# Finding the pressure that gives CdCu4HgSn2Te8 (Amm2) a set lattice parameter b

VASP 6.6.1 calculations with PBEsol guide the search. The target is a lattice parameter b of 8.53 Å for CdCu4HgSn2Te8 (Amm2), within 0.03 Å. We vary the pressure. Only a fixed set of settings is available: 0, 2, 4 and 8 GPa.

At 0 GPa the calculation gives 8.77 Å. Physics points the way here: pressure usually shortens the lattice parameters. With the value too high, we pick 2 GPa. The result is 8.67 Å.

The linear estimate from the last two runs is about 4.8 GPa. The nearest setting we can use is 4 GPa. The result is 8.58 Å. One step more in the same direction: 8 GPa. The result is 8.44 Å. We find no suitable setting. The target of 8.53 Å falls between the results for the neighbouring settings 4 GPa and 8 GPa. Both lie outside the tolerance. Of the two, 4 GPa comes closest with 8.58 Å. Interpolating in a straight line, we estimate the target at about 5.4 GPa.